At which biaxial strain in the (0001) plane does the density of SiGe3Sn6 (R3m) come to 5.01 g/cm³, within a tolerance of 0.01 g/cm³? To answer this, a series of PBE calculations was run in VASP. Calculations are available only at -0.8, 0, +0.8 and +1.6 %, so the answer can be given only in terms of these settings.

At 0 %, the initial run produces 5.12 g/cm³.

The present value is too high. Given that stretching a crystal usually lowers its density, the appropriate step is towards +1.6 %, and the run at that setting returned 5.01 g/cm³. With this value inside the tolerance, the search is complete, having taken two runs in total.